## Tuning the volume per atom of Al3SbP2 (I-4m2) by means of the biaxial strain in the (001) plane

At what biaxial strain in the (001) plane does the volume per atom of Al3SbP2 (I-4m2) reach 23.52 Å³, to within 0.03 Å³? This is answered with a series of PBE+D3 calculations in CP2K. No intermediate settings are available, as runs are limited to -0.8, 0, +0.8 and +1.6 %.

A first calculation at −0.8 % returns 23.16 Å³. At this point the result is too low. It is known that stretching a crystal usually gives it more volume, so the search moves to +0.8 %, obtaining 23.53 Å³. This lies within the tolerance, so the search ends.